Among crystals that contain tellurium, a crystal with the right density

One of 11 crystals that contain tellurium is wanted with a density of 5.183 g/cm³, within 0.100 g/cm³. Candidates are calculated one at a time with r2SCAN, using the unnamed plane-wave code.

The following table gives the known mean atomic mass for every candidate.

| candidate | structure | mean atomic mass (u) |
|---|---|---|
| ZnTe | P6_222 | 96.5 |
| Cu2GeTe3 | Cm | 97.1 |
| MgHg4Te5 | I-4m2 | 146.5 |
| MnCdTeSe | Cm | 93.5 |
| ZnAl2Te4 | P-42m | 90.0 |
| Hg4TeSe3 | P3m1 | 145.9 |
| CdSn4Te5 | I4 | 122.5 |
| MgCd4Te3Se2 | R3m | 101.5 |
| HgPtTeSe | P4/mmm | 150.6 |
| GaCdSbTe | R3m | 107.9 |
| ZnPbTeSe | P3m1 | 119.8 |

For crystals that contain tellurium, previous calculations show that those with a higher mean atomic mass usually also have a higher density, and the search makes use of this trend.

The first candidate is GaCdSbTe, and its density comes out at 5.626 g/cm³. Since the value is above the target, the search moves to a crystal with a lower mean atomic mass, namely MgCd4Te3Se2 (101.5 u), which gives 5.226 g/cm³. The result sits close enough to the target to settle the matter, and the search ends with this crystal after two runs.